### A screen of crystals of space group P3m1 for a chosen minimum direct gap

The question was which of 15 crystals of space group P3m1 had a minimum direct gap of 1.175 eV, within 0.070 eV. We calculated the minimum direct gap one candidate at a time, with PBE in GPAW 26.7.0. The table shows the formation energy of the candidates, as found in earlier calculations.

| candidate | formation energy (eV/atom) |
|---|---|
| Na3Li3Bi2 | -0.418 |
| KLiS2 | -0.845 |
| MgZn3Se2S2 | -0.877 |
| YScGaN3 | -1.133 |
| ZnCd2Te2Se | -0.512 |
| Na3Li3P2 | -0.457 |
| MgPb2SeS2 | -0.771 |
| Mg6TeS5 | -1.318 |
| Li3LaAsP | -1.025 |
| La5YO9 | -3.391 |
| CaMgZnO3 | -2.188 |
| ZnPbS2 | -0.535 |
| B2SbAs | 0.241 |
| Sc3AlIn2N6 | -0.958 |
| Zn6Te2SeS3 | -0.628 |

Among crystals of space group P3m1, a higher formation energy had mostly gone with a smaller minimum direct gap in earlier results. We used this to choose.

First came Zn6Te2SeS3. Its minimum direct gap was 0.201 eV.

Below the target. A crystal with a lower formation energy was needed. We took Mg6TeS5 (-1.318 eV/atom), which gave 1.312 eV.

We drew a straight line through the last two results. It reached the target at a formation energy of about -1.233 eV/atom. The closest remaining candidate was YScGaN3 (-1.133 eV/atom). It gave 1.868 eV.

This time the rule of thumb failed. YScGaN3 was further from the target. So formation energy was not all that counted, and we continued. To bring the value down toward the target, we try KLiS2, with a higher formation energy of -0.845 eV/atom. The result is 1.179 eV.

This crystal met the target of 1.175 eV. The search ended.